# Finding the biaxial strain in the (0001) plane at which ZnO (wurtzite) has the wanted in-plane stress

We want to find the biaxial strain in the (0001) plane at which the in-plane stress of ZnO (wurtzite) comes to 2.26 GPa, to within 0.20 GPa, using PBEsol calculations in VASP 6.6.1. We can run the calculation at -1, -0.5, +0.5 and +1 %, but not at settings between these values.

Our first calculation was done at −1 %. It gives −2.18 GPa. Our current value was too low. Physics helps here: more stretching needs more tensile stress. That fixes the side of the next setting, +0.5 %, and the run there gave 1.07 GPa. Drawing a straight line through the last two results puts the target at roughly +1.05 %. The next run was therefore at +1 %, the nearest available setting, and gives 2.14 GPa. That result falls inside the tolerance, and the search ends after three runs.